# Tuning the volume per atom of MgO (P4_2/mnm) through the pressure

For MgO (P4_2/mnm), the pressure is to be found at which the volume per atom comes to 11.36 Å³, with a tolerance of 0.06 Å³. The runs are done with PBEsol in the unnamed code. Only the settings -2, -1, 0, 0.3, 0.7, 1.5, 3, 5, 7.5 and 10 GPa can be used for the runs.

At 0 GPa, a value of 12.43 Å³ is found in the first run. Because pressure lowers the volume per atom, a value that is too high indicates on which side the next setting should lie. The setting 0.7 GPa was taken and yielded 12.36 Å³. The last two runs are joined by a straight line, which meets the target at about 10.70 GPa. The nearest setting, 10 GPa, gives 11.39 Å³. This result is accepted, as it falls within the tolerance of the target. The search required three runs.

The table below lists every run described above, in the order in which it was performed.

```
pressure (GPa),volume per atom (Å³)
0,12.43
0.7,12.36
10,11.39
```